# Searching crystals of space group P-4 for a given minimum direct gap

This section searches 8 crystals of space group P-4 for a minimum direct gap of 2.3 eV, with a tolerance of 0.1 eV. We compute the minimum direct gap of one candidate after another with PBEsol in GPAW.

The table below lists the formation energy for every candidate, taken from earlier calculations.

| candidate | formation energy (eV/atom) |
|---|---|
| Ge3SnSe8 | -0.237 |
| Ti3SnS8 | -0.864 |
| Hf3SnSe8 | -0.742 |
| Y2CuAgCl8 | -1.661 |
| Ti3SnO8 | -2.566 |
| Ti3SnSe8 | -0.661 |
| Sc2CuAgCl8 | -1.509 |
| TaNb2AsO10 | -2.310 |

The choice of the next candidate follows a trend seen in earlier results for crystals of space group P-4: a higher formation energy mostly comes with a smaller minimum direct gap.

For TaNb2AsO10, our first candidate, the calculation yields 3.1 eV.

The value lies above the target. We therefore choose Y2CuAgCl8, with a higher formation energy of -1.661 eV/atom, and obtain 3.0 eV.

We are above the target and move to Ti3SnS8, whose formation energy of -0.864 eV/atom is higher. This gives 1.4 eV.

From a linear estimate through the last two points, the target requires a formation energy near -1.312 eV/atom. The nearest remaining candidate is Sc2CuAgCl8, at -1.509 eV/atom, which gives 2.3 eV.

This is the crystal the search looks for, and the search ends after four runs.